### Search over strain along [110] under uniaxial stress for a prescribed transverse strain in Ti4CN3 (Pm-3m)

Calculations with PBEsol in Quantum ESPRESSO were used to find the strain along [110] under uniaxial stress that brings the transverse strain of Ti4CN3 (Pm-3m) to -0.099 % within 0.020 %. Calculations are available only at -1, -0.5, +0.5 and +1 %.

A first run was made at -0.5 %. It gives 0.117 %. The value obtained so far is too high, and a crystal that is stretched in one direction usually shrinks across it. The search therefore moved to +0.5 %, where the result is -0.110 %.

The deviation from the target of -0.099 % is within the tolerance, and the search ends after two runs. Interpolation between the runs places exactly -0.099 % at about +0.452 %.